Finding the share of Y replaced by Ni that gives YAl (CsCl type) a chosen lattice parameter a

At what share of Y replaced by Ni does the lattice parameter a of YAl (CsCl type) come to 3.6256 Å, within 0.0400 Å? I answered this with r2SCAN calculations in VASP. Because the available runs cover just 0, 25, 75 and 100 %, the question can only be answered to the resolution of these settings.

The search began with a run at 25 %, giving 3.4830 Å. Since this is too low and a single run gives no direction, a second run followed at 75 %, giving 3.0987 Å.

A linear estimate based on the last two runs gives about 6 %. The nearest available setting is 0 %, and there the result is 3.6013 Å. This is close enough to 3.6256 Å to meet the tolerance, and so the search ended.